### Which biaxial strain in the (001) plane gives the in-plane stress we want for SiGe2Sn3 (Imm2)

The question for this entry: at which biaxial strain in the (001) plane does the in-plane stress of SiGe2Sn3 (Imm2) reach −1.77 GPa, within 0.20 GPa? We answer it with PBEsol calculations in VASP. The setup allows runs at -2, -1, +1 and +2 % and at nothing in between.

Our first setting is −1 %. It gives −0.90 GPa.

Our last value was too high, and since more stretching needs more tensile stress, we know where to look next. The run at −2 % gives −1.86 GPa.

This is within the tolerance, and the search is complete after two runs.

By interpolation between the runs, −1.77 GPa exactly corresponds to about −1.91 %.